I searched for the share of Ta replaced by Nb that gave TaVN2 (P-6) a volume per atom of 10.59 Å³ within 0.01 Å³, calculating each setting with PET-OMat-S in UPET 0.3.1. Only the settings 0, 33.3, 66.7 and 100 % were available for runs, so I could not check anything in between.

My first run was at 33.3 %. It gave 10.63 Å³. The value was above the target, but a single run gave no direction, so I tried 100 % as well. That gave 10.70 Å³. The result moved the wrong way, so the next setting was 0 %, on the opposite side. It gave 10.59 Å³. That was within the tolerance of the target, so the search stopped there.

The table below lists every run from above, in the order it was made.

\begin{tabular}{lr}
\hline
share replaced (\%) & volume per atom (Å³) \\
\hline
33.3 & 10.63 \\
100 & 10.70 \\
0 & 10.59 \\
\hline
\end{tabular}